We want to find the biaxial strain in the plane normal to [001] at which the band gap of CsBr (CsCl type) comes to 4.23 eV, to within 0.02 eV, using PBEsol calculations in the unnamed code. We can run the calculation at -2.33, 0, +2.07, +3.08 and +4.18 %, but not at settings between these values.

Our first calculation was done at -2.33 %. It gives 4.47 eV.

The first run already used the setting at the end of the range, and its value came out too high. Only settings on one side remain, so the next run used +2.07 %, which gave 4.24 eV.

That result falls inside the tolerance, and the search ends after two runs.